Task: find the strain along [11-20] under uniaxial stress that gives LaYAl2O6 (R32) a density of 5.83 g/cm³, within 0.01 g/cm³. The answer comes from r2SCAN calculations done in the unnamed plane-wave code. The search is limited to the settings 0, +1.2, +2.4 and +3.6 %, since runs are possible there and nowhere else.

The first setting is 0 %, and it gives 5.95 g/cm³. So far the result is too high. It is known that stretching a crystal usually lowers its density. This points to +1.2 % as the next setting, which gives 5.91 g/cm³. A straight line through the last two runs reaches the target at about +3.6 %. The nearest available setting is +3.6 %, which gives 5.82 g/cm³. At +3.6 % the 5.83 g/cm³ target is reached, with 5.82 g/cm³. That took three runs.

The table below lists every run described above, in the order in which it was made.

| strain (%) | density (g/cm³) |
|---|---|
| 0 | 5.95 |
| 1.2 | 5.91 |
| 3.6 | 5.82 |